At which pressure does the lattice parameter a of B2AsN (P-4m2) come to 2.976 Å, within 0.002 Å? We find out with r2SCAN in VASP. Our data set gives results at 0, 3, 6 and 9 GPa only.

The first run, at 0 GPa, gives 2.991 Å. Physics points the way here: pressure usually shortens the lattice parameters. With the value too high, we pick 3 GPa. The result is 2.976 Å. This meets the target of 2.976 Å. The search ends.